Among 12 crystals of space group P3m1, one with a Young's modulus of 180.45 GPa is wanted, to within 9.00 GPa. The Young's modulus is obtained for each candidate in turn with PET-OMat-S, using UPET. The table below gives the volume per atom of each candidate, taken from earlier calculations.

```
candidate	volume per atom (Å³)
Mg2ZnTe2S	29.3
Pt2Ir2SiGe	15.7
Mg6TeSeS4	25.4
CoNi2Cu	11.0
Si2SnC3	12.4
CdCu2HgS4	21.7
Si12SnC3	17.1
ZrHf2B2C	13.7
Pb4TeSeS2	37.6
Ga2InBAs4	22.6
In8Sb3As4N	30.4
TiCo8W3	12.1
```

Previous work on crystals of space group P3m1 shows that a larger volume per atom usually goes with a lower Young's modulus. Within crystals of space group P3m1, this serves as a guide when choosing which candidate to calculate.

For Si2SnC3, the first candidate, the Young's modulus comes out at 310.57 GPa.

The value is too high. A crystal with a larger volume per atom is taken next, Ga2InBAs4 (22.6 Å³), and gives 84.17 GPa.

A straight line through the last two results puts the target at a volume per atom of about 18.3 Å³. Of the candidates left, Si12SnC3 comes closest (17.1 Å³), and it gives 139.38 GPa.

A linear estimate based on the last two results puts the required volume per atom at about 13.0 Å³. The nearest candidate left is ZrHf2B2C, with 13.7 Å³, and the calculation gives 240.44 GPa.

A linear estimate from the last two results places the target at a volume per atom of about 15.7 Å³. The nearest remaining candidate is Pt2Ir2SiGe, at 15.7 Å³, which yields 161.83 GPa.

The search ends here without a result. By the rule applied and the data gathered, the volume per atom of the wanted crystal ought to lie between 13.7 Å³ and 15.7 Å³. No remaining candidate has a value in this window. The closest approach was 161.83 GPa, for Pt2Ir2SiGe.